### Adjustment of biaxial strain in the (001) plane to meet a density of states near the Fermi level specification for TaVMoSi6 (P2)

Target: a density of states near the Fermi level of 0.35 states/eV per atom for TaVMoSi6 (P2), within 0.01 states/eV per atom. The setting varied is biaxial strain in the (001) plane, and the density of states near the Fermi level is calculated with AM05 using ABINIT. Structures used here had been relaxed beforehand with PBE. Runs are available only at -2.4, -1.2, 0, +1.2 and +2.4 %.

First, at 0 %: 0.41 states/eV per atom.

A second point is needed to find the direction, as the value is too high. At -2.4 % it is 0.35 states/eV per atom. The result meets the target (0.35 states/eV per atom) within tolerance. Search complete.